# Sr2RuSnO6 (I4/m) and biaxial strain in the (001) plane: a step-by-step search for a wanted in-plane stress

In this example we want to find the biaxial strain in the (001) plane at which the in-plane stress of Sr2RuSnO6 (I4/m) comes to 5.08 GPa, within 1.00 GPa. We answer this with calculations using LDA in VASP. Only -3, -1.5, +1.5 and +3 % are available as settings for the runs, and any answer must be chosen from among them.

The first run is made at −3 % and gives a value of −10.48 GPa.

Since the result so far is too low and since more stretching needs more tensile stress, the sensible next step is −1.5 %. Running it gives −4.97 GPa.

A linear estimate from the last two runs points to roughly +1.2 %. The nearest setting we can use is +1.5 %, which gives 4.52 GPa.

That result is close enough to the target, 5.08 GPa, and the search ends after three runs.